At which share of Sb replaced by As does the lattice parameter b of Ga2In4Sb3P3 (Cm) come to 4.229 Å, within a tolerance of 0.008 Å? Calculations with MACE-MPA-0, carried out in MACE, are used to answer this. Runs were possible at 0, 33.3, 66.7 and 100 % only, and the discussion below is confined to these settings.

At 33.3 %, the initial calculation yields a value of 4.274 Å.
The value lies above the target. To establish the direction of the dependence, the calculation is repeated at 66.7 %, where the result is 4.224 Å.
With this result, the target of 4.229 Å is met within the tolerance, and the search concludes after two runs.